The task is to find the strain along [0001] under uniaxial stress at which Ni2Cu3 (R-3m) has a mean nearest-neighbour distance of 2.5134 Å, within 0.0008 Å, using EAM in LAMMPS. Calculations are available only at the following settings: 0, +1, +2 and +3 %.

At 0 %, the first run yields 2.5191 Å.

A value that is too high at an extreme setting leaves one direction open. The search moves to +1 %, which gives 2.5136 Å. The result meets the target of 2.5134 Å within the tolerance, so no further run is needed. The search took two runs.